To find a crystal with a density of 6.168 g/cm³, within 0.200 g/cm³, candidates from a set of 11 crystals that contain niobium are calculated one by one. The calculations use PET-OMat-S in UPET 0.3.1.

The following table shows the mean atomic mass of all candidates, known in advance.

```
candidate   structure  mean atomic mass (u)
HfNb2C3          Immm                 66.72
NbSi2Ge2C        Imm2                 51.06
TiTa2NbN4        Pmm2                 69.84
TaNbMoSi6      P222_1                 59.81
Ti3NbMn4         C2/m                 57.03
Nb4CN3           Pmm2                 53.21
Nb2CrWN4         Amm2                 59.71
Zr2HfNbSi4       Pmm2                 70.77
MgTaNbO6       P4_2nm                 43.79
TiNbO4           Cmmm                 34.13
Ta3Nb3C2N4         C2                 75.13
```

For crystals that contain niobium, the mean atomic mass and the density have mostly risen together in earlier results. Those with a higher mean atomic mass tend to have a higher density, and this guides the choice. The search begins with Nb4CN3, which gives 7.844 g/cm³. The last result is too high, so a crystal with a lower mean atomic mass is next: MgTaNbO6, whose mean atomic mass is 43.79 u. It gives 6.147 g/cm³. This is the crystal that was looked for, found after two runs.